## Finding a crystal with a wanted density among crystals of two elements

This search goes through 13 crystals of two elements looking for a density of 9.21 g/cm³ within 0.30 g/cm³. The density of each candidate comes from a separate PBE calculation in VASP.

The table below lists the mean atomic mass of each candidate, which is already known.

| candidate | structure | mean atomic mass (u) |
|---|---|---|
| BePt | R-3m | 102.05 |
| ScS4 | Cmmm | 34.64 |
| Be4S | R-3m | 13.62 |
| LuH3 | Cu3Au type | 44.50 |
| GaB3 | P4/mmm | 25.54 |
| Mg5Co3 | Pm-3m | 37.29 |
| B3C2 | R32 | 11.29 |
| SiC | P3_221 | 20.05 |
| LaZr | P4/mmm | 115.07 |
| Ca2Sb3 | R-3c | 89.09 |
| MgSe | P1 | 51.64 |
| TiAl5 | I4/mmm | 30.46 |
| Ti2Si3 | P4/mmm | 36.00 |

For crystals of two elements, earlier calculations suggest that mean atomic mass and density tend to rise together. The choice of the next candidate follows this trend.

1. To begin, we calculate Be4S and obtain 1.75 g/cm³.
2. Since we fell short, the next choice is BePt, with a higher mean atomic mass of 102.05 u. Its result is 13.79 g/cm³.
3. From the last two results, a linear estimate gives a mean atomic mass of about 68.41 u. MgSe, at 51.64 u, is the closest remaining candidate, and the calculation gives 3.19 g/cm³.
4. Drawing a straight line through the two latest results, we expect the target near a mean atomic mass of 80.27 u. The closest remaining candidate is Ca2Sb3 (89.09 u), which gives 4.21 g/cm³.

Summary of the search: the results so far, together with the rule that steered it, place the wanted mean atomic mass between 89.09 u and 102.05 u. None of the candidates left untried falls within those bounds, so the search ends with no match. The closest value came from BePt, at 13.79 g/cm³.